Target: a volume per atom of 27.29 Å³ for Al2In4SbAs5 (Cm), within 0.04 Å³. Setting varied: biaxial strain in the (001) plane. Each run is calculated with PET-OMat-S+D3(BJ) in UPET 0.3.1. Calculations can be performed at -1.5, -0.75, 0, +0.75 and +1.5 % only.

At 0 %, the first run yields 27.47 Å³. −0.75 % is chosen next because the value is too high and stretching a crystal usually gives it more volume. The calculation returns 27.27 Å³. The result matches the target 27.29 Å³ within the tolerance, so no further runs are needed.